Finding the strain along [010] under uniaxial stress that gives GaIn3Sb2As2 (Pmm2) a chosen uniaxial stress

For GaIn3Sb2As2 (Pmm2), we look for the strain along [010] under uniaxial stress at which the uniaxial stress comes to -0.321 GPa, within 0.070 GPa. Each run is a calculation with LDA in CP2K 2026.2. Calculations are available only at the following settings: -1, -0.5, +0.5 and +1 %.

The first run, at +1 %, gives 0.670 GPa. The value so far is too high. Since more stretching needs more tensile stress, the next setting should lie on the side this indicates, so we try +0.5 %. It gives 0.308 GPa. A straight line through the last two runs reaches the target at about -0.37 %. The nearest available setting is -0.5 %, which gives -0.299 GPa. The result lies within the tolerance, so no further runs are needed.